Which of 9 crystals of space group P1 has a band gap of 5.41 eV, within 0.20 eV? The band gap is calculated with PBE0@PBE in GPAW 26.7.0 for one candidate at a time. All structures used here had first been relaxed with PBEsol. For all candidates, the mean atomic mass is known beforehand. It is listed below.

```json
[
  {"candidate": "HfSiGeO6", "mean atomic mass (u)": 41.69},
  {"candidate": "AlGaIn2Se6", "mean atomic mass (u)": 80.02},
  {"candidate": "Mg2Ag4Ge2Te5S3", "mean atomic mass (u)": 84.97},
  {"candidate": "BaPb2As2O8", "mean atomic mass (u)": 63.81},
  {"candidate": "ZrCdAu6Se4S2", "mean atomic mass (u)": 126.10},
  {"candidate": "Sn4P4IBr3", "mean atomic mass (u)": 80.45},
  {"candidate": "Mg4SiGe2SnN8", "mean atomic mass (u)": 31.33},
  {"candidate": "Cs4H4Se3SO16", "mean atomic mass (u)": 37.88},
  {"candidate": "SiSn3Se4S4", "mean atomic mass (u)": 69.03}
]
```

The choice of candidates rests on earlier results for crystals of space group P1: in these, a higher mean atomic mass usually comes with a smaller band gap.

1. Mg2Ag4Ge2Te5S3 is taken first, with a result of 1.80 eV.
2. The value falls short of the target, so the search moves to a lower mean atomic mass, taking Cs4H4Se3SO16 (37.88 u). Its result is 6.54 eV.
3. A straight line through the last two results suggests a mean atomic mass near 49.11 u. HfSiGeO6, at 41.69 u, is the nearest remaining candidate and yields 7.10 eV.
4. The result for HfSiGeO6 moved away from the target, against the rule of thumb, so the mean atomic mass is not all that counts. The search goes on. Since the value is too high, BaPb2As2O8 is chosen next for its higher mean atomic mass of 63.81 u. It yields 5.41 eV.

This crystal meets the target, and the search ends after four runs.